**Finding the biaxial strain in the (001) plane at which Ni2Pd4Ge3 (Amm2) reaches a target strain normal to the plane**

For Ni2Pd4Ge3 (Amm2), the aim is to find the biaxial strain in the (001) plane at which the strain normal to the plane comes to -1.44 %, within 0.30 %, using r2SCAN calculations in VASP. Only the settings -2, -1, +1 and +2 % were available for the runs.

A first run is made at -1 % and gives 1.32 %.

It is known that a crystal that is stretched in a plane usually gets thinner across it. With the present value too high, the next run therefore uses +1 %, which yields -1.35 %.

With this value inside the tolerance, the search is complete after two runs.